The aim is to find the biaxial strain in the (010) plane at which WMoSi4 (Cmme) has an in-plane stress of 5.58 GPa, to within 1.00 GPa. Calculations use PBEsol in GPAW. Runs are possible only at -2, -1, +1 and +2 %.

At +2 %, the first run gives 9.45 GPa. The value so far is too high. Since more stretching needs more tensile stress, the next setting is +1 %. It gives 4.92 GPa.

This is within the tolerance, so the search ends. By interpolation, a value of exactly 5.58 GPa corresponds to about +1.15 %.